## Pressure and the band gap of CsGaO2 (Fd-3m)

The target was a band gap of 4.92 eV, within 0.06 eV, for CsGaO2 (Fd-3m), to be reached by choosing the pressure. The calculations were done with r2SCAN in VASP. No runs were possible at settings other than 0, 5, 10 and 15 GPa.

The starting point was 0 GPa, where the value came out as 3.74 eV.
The value from the first run, made at the edge of the available settings, was too low. This left settings on one side only. 10 GPa came next and gave 4.61 eV.
From the last two runs, a linear estimate placed the target near 13.6 GPa. The closest setting that could be used was 15 GPa, where the value was 4.96 eV.
The result matched the target of 4.92 eV within the tolerance, and no further runs were made.